Using GPAW with GLLB-SC, we search for the biaxial strain in the (0001) plane that brings the minimum direct gap of GaInP2 (P3m1) to 1.26 eV within 0.02 eV. Before these calculations, each structure was relaxed with r2SCAN. The accessible settings are restricted to -1.5, -0.75, 0, +0.75 and +1.5 %.

The first run, at 0 %, gives 1.35 eV. Too high, but the trend is not yet known. A second run at +0.75 % yields 1.27 eV. This meets the target of 1.26 eV within tolerance, ending the search after two runs.